**A search for a target band gap of W2Mo2SeS7 (Pm) by adjusting the biaxial strain in the (001) plane**

The aim is to find the biaxial strain in the (001) plane at which the band gap of W2Mo2SeS7 (Pm) reaches 1.040 eV, within 0.007 eV. Calculations with r2SCAN+D3(BJ) in VASP 6.6.1 are used to answer this. The choice is limited to -2.4, -1.6, -0.8 and 0 %, because runs were possible only at these settings.

The search begins at 0 %, and the result there is 0.978 eV. With the first run at the limit of the range and its value too low, only the settings on the far side were left to try. -1.6 % came next and gave 1.077 eV. A linear estimate based on the last two runs points to about -1.00 %. We therefore run at -0.8 %, the closest available setting, and obtain 1.041 eV. This is within the tolerance, so the search ended after three runs.